# Finding a crystal with a chosen change in volume per atom among indium-doped crystals that contain sulfur

This section searches 10 indium-doped crystals that contain sulfur for a change in volume per atom of 3.525 % within 0.200 %. Each candidate is calculated in turn with r2SCAN+D3(BJ) in VASP 6.6.1.

Previous calculations already determine the distance to the site's neighbours for every candidate, which the table summarises.

| candidate | crystal structure | defect | mean distance to neighbours (Å) |
|---|---|---|---|
| HfSnS4 | P3m1 | In-doped, cell of 24 atoms | 2.6112 |
| HfTiS4 | P3m1 | In-doped, cell of 24 atoms | 2.5901 |
| WMoTeS3 | P3m1 | In-doped, cell of 24 atoms | 2.5682 |
| Sn4Se5S3 | Cm | In-doped, cell of 24 atoms | 2.6902 |
| ReWMo2S8 | Pmm2 | In-doped, cell of 24 atoms | 2.5289 |
| Hf2SeS3 | P3m1 | In-doped, cell of 24 atoms | 2.6135 |
| TaMoSeS3 | P3m1 | In-doped, cell of 24 atoms | 2.5757 |
| SiS2 | CdI2 type | In-doped, cell of 27 atoms | 2.5214 |
| TiSnSeS3 | P3m1 | In-doped, cell of 36 atoms | 2.6927 |
| TiSnS4 | P-3m1 | In-doped, cell of 24 atoms | 2.5924 |

Among indium-doped crystals that contain sulfur, a larger distance to the site's neighbours mostly goes with a smaller change in volume per atom, according to earlier results. The search uses this to pick the next candidate. The first candidate is In-doped TiSnS4, and its change in volume per atom comes out as 0.786 %. The result is too low. A smaller distance to the site's neighbours points to In-doped SiS2, with 2.5214 Å, and the calculation gives 3.479 %. The result matches the target within the tolerance, which identifies this crystal as the one sought.